Among 15 crystals of three elements, one with a maximum zone-centre phonon frequency without LO shift of 535 cm⁻¹ is sought. The tolerance is 30 cm⁻¹. Candidates are calculated one after another with PET-OMAD-S in UPET.

For every candidate, the mean atomic mass is already known. It is given in the table below.

```
candidate	mean atomic mass (u)
In2GeS4 (I-4m2)	61.5
Si3Ge3N8 (Cc)	29.6
NbRhIr2 (P4/mmm)	145.1
Al3Ga2As5 (R3m)	59.5
ReWO6 (P4/mbm)	58.3
In2PN (P-4m2)	68.7
Sc5InN6 (P2/m)	35.3
InCuAg2 (P-6m2)	98.5
Sc4AlN5 (R-3m)	27.7
Ti5Ru4W (P4/mmm)	82.7
TiTaSi2 (Cmmm)	71.2
V4Ge5Sn (I-4)	68.6
Ti3CN2 (P-3m1)	30.6
Pt2IrTe6 (C2/m)	149.8
Si3Sn3P8 (Pm)	49.2
```

For crystals of three elements, earlier results link mean atomic mass and maximum zone-centre phonon frequency without LO shift. A higher value of one mostly comes with a lower value of the other. The choice of candidates follows this. The search starts with Pt2IrTe6. The result is 180 cm⁻¹. The target is higher than this. A lower mean atomic mass is needed. InCuAg2, with 98.5 u, yields 209 cm⁻¹. The value is below the target. The next candidate should have a lower mean atomic mass. Si3Sn3P8 has 49.2 u, and it gives 523 cm⁻¹. The tolerance is met. The search ends after three runs.